This section searches 11 crystals that contain oxygen for a band gap of 6.194 eV within 0.100 eV. Each candidate is calculated in turn with LDA in ABINIT 10.8.3. We use crystal structures that were relaxed beforehand with r2SCAN. Each candidate comes with a known mean atomic mass, collected in the table below.

```
candidate  structure  mean atomic mass (u)
TaO2F         P4/mmm                    58
ScNb2GaO8       C222                    36
HfSnO4         P-4m2                    60
CaTi2PbO6       P4mm                    44
Ca4P2O        I4/mmm                    34
Hf2N2O        I4/mmm                    80
Al2O3           R-3c                    20
SnO2          P6_222                    50
Sr3PbO4        Pm-3m                    67
K2TeOF4         Cmcm                    37
Ba3In2O6      I4/mmm                    67
```

Among crystals that contain oxygen, a higher mean atomic mass mostly goes with a smaller band gap, according to earlier results. The search uses this to pick the next candidate.

We calculate HfSnO4 first and obtain 1.896 eV.

We continue with Al2O3, whose mean atomic mass is lower at 20 u, because the last result is too low. This yields 6.257 eV.

This crystal is the one the search looks for, so it ends here.